The task is to find, among 9 crystals of space group I-4m2, one with a volume per atom of 10.6 Å³, to within 0.5 Å³. Each candidate needs its own r2SCAN calculation in the unnamed code. The table below lists the mean atomic mass of every candidate, which is already known.

\begin{tabular}{lr}
\hline
candidate & mean atomic mass (u) \\
\hline
ZrVN2Cl & 41 \\
ZrHf2TaN4 & 86 \\
ZrTi2WC4 & 52 \\
Zr2Si3Ge5 & 63 \\
Ga2CuPSe2 & 65 \\
SiC & 20 \\
TiSi2C3 & 23 \\
HfTiO4 & 48 \\
Ga3In2Sb5 & 105 \\
\hline
\end{tabular}

Past results for crystals of space group I-4m2 guide the search. In these crystals a higher mean atomic mass mostly means a larger volume per atom.

TiSi2C3 comes first, with a volume per atom of 11.3 Å³.

Since the value exceeds the target, SiC comes next, with a lower mean atomic mass of 20 u. It gives 10.7 Å³.

The value is close enough to 10.6 Å³, so this crystal is the answer.